# Selecting from crystals that contain cadmium by cohesive energy

This entry identifies which of 9 crystals that contain cadmium has a cohesive energy of 3.07 eV/atom, within 0.03 eV/atom. It calculates the cohesive energy for one candidate at a time with r2SCAN in VASP 6.6.1. A separate method, HSE06, supplies the relaxed crystal structures used here.

The candidates and their known mean atomic masses are as follows.

```
candidate    structure  mean atomic mass (u)
MgCdS2           P-4m2                 50.21
CdCN2             R-3m                 38.11
GaCdAsS            R3m                 72.28
MgCdSe2          P-4m2                 73.66
MgCdS2            P3m1                 50.21
CdS        zinc blende                 72.23
AlCdAsS            R3m                 61.59
CdS          rock salt                 72.23
CdSe       zinc blende                 95.69
```

For crystals that contain cadmium, earlier results link a higher mean atomic mass to a lower cohesive energy in most cases. The choice of the next candidate follows this trend. The search starts with CdCN2, whose cohesive energy comes out at 4.58 eV/atom. Since the value lies above the target, the search picks MgCdSe2, whose mean atomic mass of 73.66 u is higher. It gives 3.08 eV/atom. This crystal is the one the search looks for, so the search stops here.